We search for the pressure that brings the lattice parameter a of Zr2Nb3C2N3 (R3m) to 3.130 Å ± 0.002 Å, using PBEsol in Quantum ESPRESSO. No settings other than 0, 3, 6 and 12 GPa can be run.

The search begins at 6 GPa, with a result of 3.150 Å.

The search moves to 12 GPa, because the value is too high and pressure usually shortens the lattice parameters. The result there is 3.131 Å. That matches the target of 3.130 Å within the tolerance, and the search stops here.